The task is to find, among 14 crystals of space group F222 that contain silicon, a crystal with a density of 7.805 g/cm³, to within 0.200 g/cm³. Each candidate is calculated separately with PET-MAD-S 1.6 in UPET. For guidance we use the mean atomic mass, which is known for all candidates:

| candidate | mean atomic mass (u) |
|---|---|
| HfTiSi4 | 56.45 |
| ZrWSi4 | 64.57 |
| TiTaSi2Ge2 | 71.71 |
| ZrTiSi2Ge2 | 56.75 |
| TiVSi4 | 35.19 |
| TiWSi4 | 57.34 |
| TiWSi2Ge2 | 72.19 |
| TiTaSi4 | 56.86 |
| TiVSi2Ge2 | 50.04 |
| HfTiSi2Ge2 | 71.30 |
| TaWSi4 | 79.52 |
| ZrTiSi4 | 41.91 |
| NbWSi4 | 64.85 |
| TiMoSi2Ge2 | 57.54 |

Earlier results for crystals of space group F222 that contain silicon suggest a rule. Those with a higher mean atomic mass mostly show a higher density, and this steers the choice.

1. For ZrTiSi4, the first candidate, the calculation gives 4.538 g/cm³.
2. Since the value is below the target, the next choice is TiTaSi2Ge2, whose mean atomic mass is higher at 71.71 u. The result is 7.941 g/cm³.

This crystal meets the target of 7.805 g/cm³, and the search stops here.